Reaching a target minimum direct gap in NaS (P6_3/mmc) by varying the pressure

Which pressure gives NaS (P6_3/mmc) a minimum direct gap of 1.266 eV, within 0.007 eV? We find out by calculation with PBE in Quantum ESPRESSO 7.5. Runs are available only at 0, 2, 4 and 6 GPa.

The starting point is 0 GPa. There the value is 1.210 eV. The first run used an extreme setting. Its value is too low. Only settings on one side remain. The next run uses 2 GPa. It gives 1.266 eV. This meets the target within the tolerance. The search took two runs.